Calculations with PBEsol+DMFT in w2dynamics 1.1.5 on the bands of Quantum ESPRESSO 7.5 are used to find, among 14 crystals that contain calcium, a crystal with a quasiparticle mass enhancement of 2.1, within 0.1. The candidates are treated one at a time. Prior to these calculations, the crystal structures were relaxed with r2SCAN. The calculations assume a paramagnet at 600 K. Values of the maximum instantaneous d-shell moment, obtained in earlier calculations, are available for all candidates and are given below.

| candidate | structure | max. instantaneous moment of a d shell (μB) |
|---|---|---|
| Ca3HfMoO7 | I4mm | 1.893 |
| CaNbO3 | R-3c | 1.496 |
| SrCaNi8Sn4 | I422 | 0.956 |
| Ba3CaRu2S9 | P-3m1 | 1.520 |
| Ca2LiRuO6 | I4/m | 1.750 |
| Ca2Co2O5 | P4/mmm | 2.323 |
| Ca2Ni2O5 | P4/mmm | 1.341 |
| SrCaRu2O6 | P4/mmm | 1.777 |
| Sr3Ca3V4O14 | Cmmm | 1.630 |
| CaNi2Ge2 | I4/mmm | 0.978 |
| Ba3CaRu2Se9 | P-3m1 | 1.482 |
| CaNiGe | P4/nmm | 0.975 |
| CaFePF | P4/nmm | 1.710 |
| Ca2Ti2O5 | P4/mmm | 1.321 |

Earlier results for crystals that contain calcium show that those with a larger maximum instantaneous d-shell moment mostly also have a larger quasiparticle mass enhancement. This tendency guides the choice of candidates here.

The first candidate is Ca2Co2O5, with a quasiparticle mass enhancement of 5.0.

The result is above the target, which points to a crystal with a smaller maximum instantaneous d-shell moment. For Ca2Ti2O5, with a maximum instantaneous d-shell moment of 1.321 μB, the value obtained is 1.3.

The straight line defined by the last two results reaches the target at a maximum instantaneous d-shell moment of approximately 1.538 μB. The next calculation is therefore made for Ba3CaRu2S9, whose maximum instantaneous d-shell moment of 1.520 μB is closest, and gives 1.1.

With Ba3CaRu2S9, the result diverged from the target in spite of the rule of thumb, which suggests that more than the maximum instantaneous d-shell moment is involved. Since the result falls short of the target, the next candidate is chosen with a larger maximum instantaneous d-shell moment. This is Ca3HfMoO7, with a maximum instantaneous d-shell moment of 1.893 μB, and its calculation yields 2.1.

As this value is within the tolerance of the target, the search is concluded, and this crystal is the one sought.